Among 11 crystals of space group P4/mmm that contain palladium, a crystal with a maximum zone-centre phonon frequency without LO shift of 266.3 cm⁻¹, within 6.0 cm⁻¹, is sought. The candidates are calculated individually with PBE in VASP 6.6.1.

The candidates and their mean atomic mass, which is already known, are given below.

```
candidate  mean atomic mass (u)
NiPdSi4                      46
NaScPd2                      70
Fe3Pd2Pt                     96
CoNi2Pd                      71
CoPdSi2                      55
Zn2PdPt                     108
Zn2FePd                      73
HgPd                        154
MnFePd2                      81
Mg2AgPd                      66
Cs2PdCl4                     73
```

Previous calculations on crystals of space group P4/mmm that contain palladium show that a lower maximum zone-centre phonon frequency without LO shift is mostly found together with a higher mean atomic mass. The next candidate is chosen with this in mind. Zn2FePd is calculated first. Its maximum zone-centre phonon frequency without LO shift is 229.8 cm⁻¹. Being too low, the last result points to a lower mean atomic mass. CoPdSi2, with 55 u, is calculated next and gives 353.2 cm⁻¹. The last value being too high, CoNi2Pd follows, with a higher mean atomic mass of 71 u. It returns 262.3 cm⁻¹. With this result inside the tolerance, the crystal is identified and the search stops.